### Strain along [001] under uniaxial stress as a means to set the volume per atom of BiO2 (C2/c)

For BiO2 (C2/c), the volume per atom is to reach 14.332 Å³, within 0.020 Å³. The strain along [001] under uniaxial stress needed for this is found with PET-MAD-S 1.6 calculations in UPET. Runs are available only at 0, +1, +2 and +3 %.

Starting at +2 %, the value is 14.440 Å³. So far the value is too high. It is known that stretching a crystal usually gives it more volume. The search therefore moves to +1 %, which gives 14.337 Å³. This lies close enough to the target of 14.332 Å³. The search stops after two runs.